## Mean nearest-neighbour distance of ZrTiSe4 (single layer) as a function of share of Se replaced by Te

Search log for ZrTiSe4 (single layer): which share of Se replaced by Te gives a mean nearest-neighbour distance of 2.622 Å, with a tolerance of 0.006 Å? Each point is a PBE calculation in the unnamed code. We can run at 0, 25, 50, 75 and 100 %, with nothing in between.

Starting point 75 % yields 2.710 Å. That is too high, and one run does not show which way to move, so a second run goes at 25 %. It gives 2.634 Å. Not far enough yet. Continuing to 0 % yields 2.606 Å. Closing this search with no hit. Best result is 2.634 Å from 25 %. The target, 2.622 Å, falls between the results for the adjacent settings 0 % and 25 %, and a straight line between them would reach it near 14 %.

All runs described above are listed below in the order they were made.

| share replaced (%) | mean nearest-neighbour distance (Å) |
|---|---|
| 75 | 2.710 |
| 25 | 2.634 |
| 0 | 2.606 |